**Which of the crystals of space group P3m1 has the wanted effective hole mass**

The goal is to find, among 17 crystals of space group P3m1, a crystal whose effective hole mass is 0.475 mₑ to within 0.060 mₑ. The effective hole mass was computed with PBEsol in GPAW 26.7.0, candidate by candidate. Structural relaxation was done separately, with PBE, before any of these values were calculated.

Here is the minimum direct gap for each candidate, taken from earlier calculations:

```
candidate   minimum direct gap (eV)
Ti3CO8                        2.492
Y2GaN3                        0.915
Al5GaAs6                      1.131
Na3BiSbCl9                    2.679
ZnCdHgS3                      0.345
Al3As2P                       1.887
MgZn2CdTe4                    0.913
Al5GaSb6                      0.551
Rb3BiSbCl9                    2.741
MgPb2SeS2                     0.731
Zn3HgS4                       0.662
Al3SbAsP                      0.519
Mg6TeSe2S3                    1.264
CsAu3SbCl                     0.844
MgZn3Te4                      1.102
Tl3BiSbCl9                    2.648
MgZnCdTe3                     0.901
```

Among crystals of space group P3m1, the earlier data show minimum direct gap and effective hole mass mostly rising together: a larger minimum direct gap usually means a larger effective hole mass. The choice of candidates follows that. ZnCdHgS3 comes first, at 0.153 mₑ. That's too low, so next is a crystal with a larger minimum direct gap: CsAu3SbCl, at 0.844 eV. It gives 0.317 mₑ. A straight-line fit to the last two points suggests a minimum direct gap of about 1.325 eV. That makes Mg6TeSe2S3 (1.264 eV) the best remaining pick, and it comes out at 0.474 mₑ. This crystal fits 0.475 mₑ, which means the search is over after three runs.